Among 14 crystals of space group I4_1/a, we look for one with a lattice parameter c of 13.674 Å, to within 0.100 Å. Calculations use PW91 in SIESTA, one candidate per run. Below, each candidate appears with its mean atomic mass, which is already known.

```
candidate	mean atomic mass (u)
KIO4	38
BaAu2O4	85
CaAu2O4	71
ZrSiO4	31
ZrTiO4	34
KBrO4	30
LuVO4	48
HfSiO4	45
VInO4	38
KClO4	23
TaBiO4	76
YVO4	34
HfTiO4	48
AgTcO4	45
```

Earlier results for crystals of space group I4_1/a show that those with a higher mean atomic mass mostly have a smaller lattice parameter c. We use this to guide the choice.

The first candidate is CaAu2O4, with a lattice parameter c of 10.170 Å. That's too low, so next is a crystal with a lower mean atomic mass: KClO4, at 23 u. It gives 13.740 Å. The result is close enough to 13.674 Å, so we have found the crystal we were after.